**Search among crystals of space group Cmmm for a crystal with a set longitudinal speed of sound**

The question addressed is which of 11 crystals of space group Cmmm has a longitudinal speed of sound of 4.838 km/s, within 0.100 km/s. The longitudinal speed of sound is calculated one candidate at a time with MACE-MPA-0 in MACE. The table below lists the known mean atomic mass of each candidate.

```
candidate  mean atomic mass (u)
Na5In3O4                  43.62
LaNi4Pd                   80.02
TaAlCu                    90.49
GeSnO4                    42.56
InCo2Ni                   72.84
TiNbIr2O8                 54.43
CoNiCu2                   61.18
V4CN3                     32.23
GdCo3Ni2                  75.24
Co3Ru                     69.47
MoTe2O9                   41.26
```

For crystals of space group Cmmm, it is known from earlier results that a higher mean atomic mass mostly goes with a lower longitudinal speed of sound. Candidates are chosen with this in mind.

A first calculation was made for GeSnO4, giving 7.182 km/s.

Since the result was too high, LaNi4Pd was chosen next for its higher mean atomic mass of 80.02 u. A value of 4.665 km/s was obtained.

From a straight line through the last two points, the target is expected at a mean atomic mass of about 77.45 u. The run was made for GdCo3Ni2, whose mean atomic mass of 75.24 u is closest, giving 5.164 km/s.

At this stage the search is considered complete, with no crystal found. The results so far, read together with the search rule, point to a mean atomic mass between 75.24 u and 80.02 u. No untried candidate is located in that range. Of all the results, the one for LaNi4Pd came closest, at 4.665 km/s. The total effort amounted to three runs.